We seek the strain along [110] under uniaxial stress at which the volume per atom of LiHO (P4/nmm) comes to 8.381 Å³, within 0.005 Å³. Each run is a calculation with PBE+D3(BJ) in the unnamed plane-wave code. Only the settings -2.4, -1.6, -0.8 and 0 % can be computed.

Starting at 0 %, we obtain 8.414 Å³.
The current value is too high. Since stretching a crystal usually gives it more volume, the setting should move accordingly. The next run uses −1.6 %. Its value is 8.346 Å³.
A straight line through the last two runs reaches the target at about −0.78 %. The nearest available setting is −0.8 %, and it gives 8.380 Å³.
This meets the target of 8.381 Å³ within the tolerance. The search stops after three runs.